Candidates from a set of 8 crystals of space group R3m that contain arsenic are calculated in turn, with LDA in GPAW, until one has an elastic constant C13 within 0.40 GPa of 46.73 GPa.

Earlier calculations provide the following volume per atom for the candidates.

\begin{tabular}{lr}
\hline
candidate & volume per atom (Å³) \\
\hline
ScGaAsP & 23.579 \\
Al2AsP & 21.203 \\
Al2SbAs & 25.292 \\
GaTlAsP & 24.220 \\
AlBAs2 & 17.720 \\
GaInAsP & 23.465 \\
AlInAs2 & 24.694 \\
GaAlAs2 & 22.363 \\
\hline
\end{tabular}

Earlier results for crystals of space group R3m that contain arsenic show that those with a larger volume per atom mostly have a lower elastic constant C13. This guides the choice. Al2AsP is calculated first and gives an elastic constant C13 of 44.31 GPa. A value below the target calls for a smaller volume per atom. The choice is AlBAs2, whose volume per atom is 17.720 Å³, and its result is 46.93 GPa. This crystal fulfils the condition. The search ends after two runs.